## Which share of Sr replaced by Mg gives SrO (rock salt) the bulk modulus we want?

For SrO (rock salt), which share of Sr replaced by Mg gives a bulk modulus of 111.0 GPa, within 2.0 GPa? I find out by running SevenNet-l3i5+D3(BJ) calculations in SevenNet. Runs are available at 0, 25, 50 and 75 % and at no other setting.

At 25 %, the first result is 93.5 GPa. The result falls short of the target, and a single run gives no direction. I therefore try 0 %, which yields 86.3 GPa. Drawing a straight line through the last two results, I expect the target near 86 %. I run the closest available setting, 75 %, and get 116.7 GPa. According to a linear estimate from the last two runs, about 61 % should hit the target. The nearest available choice is 50 %. It yields 110.3 GPa. That is close enough to 111.0 GPa, and the search ends.